# Volume per atom of ZnSe (zinc blende) as a function of share of Se replaced by S

Calculations with PBEsol in GPAW are used to find the share of Se replaced by S at which ZnSe (zinc blende) has a volume per atom of 21.4 Å³, within 0.2 Å³. Calculations can be carried out at 0, 25, 50, 75 and 100 % and at no other settings.

The search is started at 50 %, where 20.7 Å³ is obtained. The value falls short of the target. Since the direction is not known from a single run, a second run is made at 100 %, giving 19.2 Å³. A straight line through the last two runs reaches the target at about 27 %. The nearest available setting, 25 %, gives 21.5 Å³. The result is close enough to 21.4 Å³, so the search is ended. In total, three runs were made.